Calculations with PBEsol in VASP are used to find the pressure at which the volume per atom of GaIn2As2P (Immm) is 19.72 Å³, within 0.05 Å³. Within the present scheme, calculations are possible exclusively at 0, 1, 2 and 4 GPa.

A first calculation at 0 GPa gives 20.63 Å³.
The current value is too high. It is known that pressure lowers the volume per atom. The search therefore moves to 1 GPa, which yields 20.37 Å³.
A linear estimate from the last two runs gives about 3.5 GPa. Since 4 GPa is the nearest available setting, it is used next, yielding 19.70 Å³.
The target, 19.72 Å³, is thus reached within the tolerance after three runs.